The biaxial strain in the (100) plane at which the density of RhIrO4 (Cmmm) attains 9.159 g/cm³, within 0.030 g/cm³, was located by means of PET-MAD-S 1.6 calculations in UPET 0.3.1. Runs are available at -2, -1, 0, +1 and +2 % and at no other settings.

The first calculation, at 0 %, gave 9.442 g/cm³. The value obtained so far was too high. Since stretching a crystal usually lowers its density, the next run used +1 %, which gave 9.300 g/cm³. A linear estimate based on the last two runs places the target near +2.0 %. We therefore calculated at +2 %, the closest available setting, and obtained 9.161 g/cm³. The result is within the tolerance, and no further runs were needed. In total the search took three runs.